### Picking a crystal with a given phonon-limited resistivity at 300 K from crystals with the cubic Laves structure

Goal: among 10 crystals with the cubic Laves structure, find one whose phonon-limited resistivity at 300 K is 20 μΩ cm, allowing 1 μΩ cm either way. We run PBEsol in the unnamed plane-wave code for one candidate at a time.

The table below lists the Drude plasma energy for each candidate, as found in earlier calculations.

| candidate | Drude plasma energy (eV) |
|---|---|
| HfMo2 | 5.186 |
| SrAl2 | 5.185 |
| TaZn2 | 3.939 |
| NaAu2 | 5.628 |
| ZrW2 | 4.677 |
| CaPt2 | 4.813 |
| CaPd2 | 4.070 |
| NaAg2 | 6.041 |
| TaV2 | 3.451 |
| CaNi2 | 3.252 |

To choose among the candidates, we lean on earlier results for crystals with the cubic Laves structure. In those, a higher Drude plasma energy mostly came with a lower phonon-limited resistivity at 300 K. The first candidate, NaAg2, gives 5 μΩ cm. To bring the value up, we choose a crystal with a lower Drude plasma energy, namely NaAu2 (5.628 eV). The result is 9 μΩ cm. A straight line through the last two results puts the target at a Drude plasma energy of about 4.492 eV. Of the candidates left, ZrW2 comes nearest (4.677 eV), and it gives 11 μΩ cm. That is too low. The next candidate, CaPd2, has a lower Drude plasma energy (4.070 eV) and gives 19 μΩ cm. This is close enough to the target of 20 μΩ cm, so the search ends with this crystal after four runs.